The substitution energy of 15 cadmium-doped crystals is calculated one candidate at a time, with MACE-MPA-0+D3(BJ) in MACE, until one comes within 0.3 eV of 1.8 eV. Earlier calculations give the following values of distance to the site's neighbours for the candidates.

| candidate | crystal structure | defect | mean distance to neighbours (Å) |
|---|---|---|---|
| ZnBeO2 | P3m1 | Cd-doped, cell of 36 atoms | 2.119 |
| BaTiO3 | Amm2 | Cd-doped, cell of 40 atoms | 2.226 |
| ScAlGaN3 | P3m1 | Cd-doped, cell of 36 atoms | 2.224 |
| Ga3Te2Se | C2/m | Cd-doped, cell of 36 atoms | 2.719 |
| AlIn5P6 | Pm | Cd-doped, cell of 24 atoms | 2.547 |
| AlGaIn2O6 | Cm | Cd-doped, cell of 30 atoms | 2.175 |
| CuInS2 | P6_3/mmc | Cd-doped, cell of 32 atoms | 2.328 |
| Al7As6P | Imm2 | Cd-doped, cell of 28 atoms | 2.598 |
| InP | zinc blende | Cd-doped, cell of 32 atoms | 2.578 |
| GaInTe2 | P-6m2 | Cd-doped, cell of 32 atoms | 2.820 |
| ScGaO3 | Cm | Cd-doped, cell of 30 atoms | 2.317 |
| GaInAs2 | R3m | Cd-doped, cell of 28 atoms | 2.606 |
| AlAgO2 | Pna2_1 | Cd-doped, cell of 32 atoms | 2.157 |
| AlGaInP3 | P3m1 | Cd-doped, cell of 36 atoms | 2.563 |
| Al2In2Sb3As | Pmm2 | Cd-doped, cell of 32 atoms | 2.734 |

For cadmium-doped crystals, a larger distance to the site's neighbours has in earlier results usually been accompanied by a lower substitution energy. The next candidate was selected accordingly.

Cd-doped Ga3Te2Se is calculated first and gives 0.2 eV. This result is too low, so a crystal with a smaller distance to the site's neighbours is taken next: Cd-doped InP, with 2.578 Å. It gives 0.3 eV. To raise the result, a candidate with a smaller distance to the site's neighbours is selected: Cd-doped AlIn5P6 (2.547 Å), giving 0.4 eV. The value falls short of the target. The next candidate therefore has a smaller distance to the site's neighbours: Cd-doped CuInS2, at 2.328 Å, which gives 0.1 eV. For Cd-doped CuInS2, the value departs from the target against the expected trend. This shows that other factors besides the distance to the site's neighbours play a part. The search continues. To raise the result, a candidate with a smaller distance to the site's neighbours is selected: Cd-doped AlGaIn2O6 (2.175 Å), giving 1.8 eV. This crystal is therefore the one sought.